# Screening crystals that contain hafnium for a target band gap

The search covers 13 crystals that contain hafnium and looks for a band gap of 3.317 eV within 0.100 eV. Each candidate is calculated in turn with PBEsol in GPAW. Before these calculations, each structure was relaxed with PBE.

The mean atomic mass of each candidate is already known:

| candidate | structure | mean atomic mass (u) |
|---|---|---|
| BaSrHfTaO6 | F-43m | 68.0 |
| Hf3GeO8 | P-43m | 61.3 |
| HfSi3C4 | P3m1 | 38.8 |
| HfTi2MoC4 | P2/m | 52.3 |
| HfTaN2 | P-6m2 | 96.9 |
| HfTi2Pb3O9 | P4mm | 69.3 |
| Hf2TiMoSi4 | Pmmm | 76.6 |
| Hf2TaNbC4 | Imm2 | 84.9 |
| Hf5CN4 | C2/m | 96.0 |
| HfSn3O8 | C2/m | 55.2 |
| ZrHfTiSiO8 | I-4m2 | 39.5 |
| HfTi3O8 | P3m1 | 37.5 |
| HfSiC2 | R3m | 57.6 |

Among crystals that contain hafnium, earlier results show that a higher mean atomic mass mostly goes with a smaller band gap. This guides the choice of candidates.

First, HfTi2MoC4 is calculated. Its band gap is 0.000 eV. The result lies below the target, so the search moves to a lower mean atomic mass. HfTi3O8, at 37.5 u, gives 3.248 eV. With this crystal the target 3.317 eV is met, and the search ends after two runs.